To find out which share of Si replaced by Ga gives Zr2TiNiSi4 (Pm) a lattice parameter b of 3.665 Å, within 0.003 Å, we carry out a series of PET-OMat-S calculations in UPET 0.3.1. Calculations are available only at the following settings: 0, 6.25, 12.5 and 25 %.

The search opens with a run at 25 %, which gives 3.727 Å. Starting at the limit of the range, the first run gave too high a value. The remaining settings all lie on one side of it. Of these, 12.5 % comes next. Its run gives 3.693 Å. Drawing a straight line through the two most recent results, the target lies at roughly 2.2 %. At the nearest setting, 0 %, the result is 3.665 Å. The result lies within the tolerance of the target value, so no further runs are needed.